The aim is to identify, among 15 crystals that contain tungsten, one with a formation energy of −0.50 eV/atom (within 0.05 eV/atom), calculating candidates one after another with PBE in VASP. Each candidate's mean atomic mass, known before the search, is shown below.

\begin{tabular}{lrr}
\hline
candidate & structure & mean atomic mass (u) \\
\hline
KLaWO4 & I4mm & 60.8 \\
W5MoN6 & Pmm2 & 91.6 \\
VW2N3 & R32 & 76.8 \\
HfWTe8 & P422 & 138.3 \\
Ti2WMoSe2S2 & P3m1 & 74.7 \\
PdW3Si3Ge2 & Fmm2 & 98.6 \\
ScVW & Imma & 93.2 \\
W2SiC & P-6m2 & 101.9 \\
Nb4WSi & P4/mcc & 97.3 \\
Fe20W3C6 & Fm-3m & 60.0 \\
Ta2WGe6 & C222 & 109.1 \\
Ti2WMoC4 & C2/m & 52.9 \\
Zr2WMoN4 & P-6m2 & 64.8 \\
ZrWN2 & R-3m & 75.8 \\
IrRu2WO8 & P2/m & 58.8 \\
\hline
\end{tabular}

For crystals that contain tungsten, earlier results indicate that the formation energy is mostly higher where the mean atomic mass is higher. This relation was used to choose candidates.

To begin, Ta2WGe6 is taken, giving a formation energy of −0.09 eV/atom.

As the value is above the target, ScVW is chosen next for its lower mean atomic mass of 93.2 u, and it gives 0.11 eV/atom.

Against the expectation from the mean atomic mass, ScVW moves the result away from the target, showing that other factors matter as well. As the value is above the target, Ti2WMoSe2S2 is chosen next for its lower mean atomic mass of 74.7 u, and it gives −0.59 eV/atom.

From a straight line through the two most recent results, the target corresponds to a mean atomic mass of roughly 77.1 u. The nearest remaining candidate, VW2N3 (76.8 u), gives −0.53 eV/atom.

The search thus ends with this crystal, which meets the target within the tolerance.